At which biaxial strain in the (001) plane does the density of LiMnAs (P4/nmm) reach 4.49 g/cm³, within 0.01 g/cm³? This is determined by calculations with PBEsol in GPAW. No settings other than -0.5, 0, +0.5 and +1 % were considered in the calculations.

The search is started at 0 %, where 4.52 g/cm³ is obtained. The next run used +1 %, which gave 4.46 g/cm³. This setting was chosen on the side indicated by physics, since stretching a crystal usually lowers its density and the preceding value was too high.

By a linear estimate from the last two runs, the target lies at about +0.50 %. The run is made at the nearest available setting, +0.5 %, and gives 4.49 g/cm³. The deviation from the target is within the tolerance. The search was therefore closed.